We wish to determine the biaxial strain in the (0001) plane for which AlGa3O6 (R3) has a strain normal to the plane of -1.1 %, allowing a tolerance of 0.2 %. Each trial is a calculation with GFN1-xTB, carried out in tblite 0.8.0. The search is restricted to the settings at which runs can be performed, namely -3, -1.5, +1.5 and +3 %.

A first calculation at +3 % gives a value of -2.1 %. We know from physics that a crystal that is stretched in a plane usually gets thinner across it. With the present value too low, the appropriate next setting is +1.5 %, and the calculation there gives -1.1 %. This value is close enough to -1.1 %, and the search is complete after two runs.